This search varies the biaxial strain in the (0001) plane for W2N (P-31m). The target density is 16.77 g/cm³, within 0.02 g/cm³. Each run is a calculation with PET-OMat-S in UPET 0.3.1. Runs are possible only at -2, -1, 0, +1 and +2 %.

At 0 %, the first run gives 16.96 g/cm³.

The value is too high. We know that stretching a crystal usually lowers its density. So we move to +2 %. The result is 16.77 g/cm³. The target 16.77 g/cm³ is met within the tolerance. The search ends here.